In this exercise we ask at which isotropic strain the volume per atom of ZnS (zinc blende) reaches 21.3 Å³, within 0.1 Å³. We answer the question with PBE calculations in the unnamed code. For this task, the runs have been set up at 0, +0.73, +1.88 and +2.41 % and at no other settings.

The first calculation, at 0 %, yields 20.2 Å³.
Our current result is too low, and we know that a stretched lattice has more volume per atom. This tells us which side of the range to search, and the next run, with +1.88 %, gives 21.3 Å³.
That is close enough to the target of 21.3 Å³, and the search stops after two runs.